# Identifying a crystal with a specified band gap among crystals that contain calcium

Calculations with PBEsol in Quantum ESPRESSO 7.5 were used to find which of 13 crystals that contain calcium has a band gap of 2.09 eV, within 0.10 eV. We calculated one candidate at a time.

The following table reports, for each candidate, the mean nearest-neighbour distance obtained in earlier calculations.

| candidate | structure | mean nearest-neighbour distance (Å) |
|---|---|---|
| Ca2MgPN | P4/mmm | 2.391 |
| CaZn3O4 | R-3m | 2.178 |
| Ba2Ca2BiSbS | I4mm | 2.988 |
| CaHgAs | P6_3/mmc | 2.932 |
| NaCaHfNbO6 | F-43m | 2.148 |
| Ca4Sb2O | I4/mmm | 2.655 |
| CaSnO3 | I4/mcm | 2.123 |
| CaCrCl5 | C2/c | 2.366 |
| CaMgO4 | P2_1/c | 1.718 |
| SrCaTi2O6 | Cmcm | 2.056 |
| CaHfAu10 | P6/mmm | 2.793 |
| CaIr2As2 | I4/mmm | 2.608 |
| Ca2SeS | P4/mmm | 2.875 |

Among crystals that contain calcium, a larger mean nearest-neighbour distance mostly goes with a smaller band gap, according to earlier results. We use this to guide the search. For the first candidate, Ba2Ca2BiSbS, the band gap came out as 0.42 eV. Since the value was below the target, we chose a crystal with a smaller mean nearest-neighbour distance. The choice was CaCrCl5, at 2.366 Å, which gave 0.52 eV. The value was too low. The next candidate, CaMgO4, has a smaller mean nearest-neighbour distance of 1.718 Å, and it gave 3.46 eV. Drawing a straight line through the last two results gives a mean nearest-neighbour distance of about 2.020 Å for the target. We chose SrCaTi2O6, at 2.056 Å, and obtained 2.11 eV. It is therefore the crystal that was looked for. The search required four runs.